Search over share of Ni replaced by Co for a prescribed lattice parameter c of MnFe2Ni5Pd4 (Pmm2)

At which share of Ni replaced by Co does MnFe2Ni5Pd4 (Pmm2) attain a lattice parameter c of 11.092 Å, within a tolerance of 0.003 Å? Calculations with PBEsol in the unnamed plane-wave code are used to answer this. Calculations are available only at the following settings: 0, 5, 10 and 20 %.

The first run, at 20 %, gives 11.111 Å. With the first run placed at the limit of the range and its value above the target, the choice of direction is fixed. The workflow proceeds to 10 %, for which the result is 11.093 Å. The deviation from 11.092 Å is within the tolerance. The search is therefore complete after two runs.